At which strain along [11-20] under uniaxial stress does the uniaxial stress of InSe (P6_3/mmc) come to -0.312 GPa, within 0.060 GPa? To answer this, HSE06+D3 calculations are run in VASP at several settings. Calculations are possible at -1, -0.5, +0.5 and +1 %. Settings in between these values are not covered.

At +0.5 %, the first calculation gives 0.298 GPa. Because more stretching needs more tensile stress, and the value so far is too high, the workflow moves to -1 %. This run gives -0.613 GPa.

From the last two runs, a linear estimate puts the target at about -0.50 %. The run is made at -0.5 %, the nearest available setting, and gives -0.297 GPa. That is close enough to the target of -0.312 GPa, and the search stops after three runs.